Finding the pressure at which Ga4TeSe3 (P3m1) reaches a target mean nearest-neighbour distance

The aim of this search is to find the pressure at which the mean nearest-neighbour distance of Ga4TeSe3 (P3m1) reaches 2.461 Å, within 0.002 Å. Each setting is checked by a calculation with PBE+D3(BJ) in GPAW 26.7.0. Runs are possible only at the following settings: 0, 1, 2, 3 and 4 GPa.

The initial run is made at 1 GPa and returns 2.481 Å. The latest result is too high. The next setting is taken from the side indicated by the fact that pressure usually brings the atoms closer together, so the search proceeds to 2 GPa, where the value is 2.470 Å. Following a straight line through the previous two runs, the target should lie near 2.8 GPa. The nearest setting that can be used is 3 GPa, and it yields 2.460 Å. This meets the target within the allowed tolerance, and the search ends with three runs in total.